Adjusting the in-plane stress of VReMo2S8 (Pmm2) by biaxial strain in the (010) plane

Using r2SCAN+D3(BJ) in GPAW, we look for the biaxial strain in the (010) plane at which VReMo2S8 (Pmm2) reaches an in-plane stress of 3.22 GPa, allowing a deviation of 0.60 GPa. It is worth keeping in mind that the runs are limited to a fixed set of settings, namely -2.4, -1.2, +1.2 and +2.4 %.

A first calculation at +2.4 % yields 5.74 GPa.

As more stretching needs more tensile stress, and the present value is too high, the search moves towards +1.2 %. With this setting we obtain 2.93 GPa.

Since this lies within the tolerance, no further runs are needed. In total the search took two runs.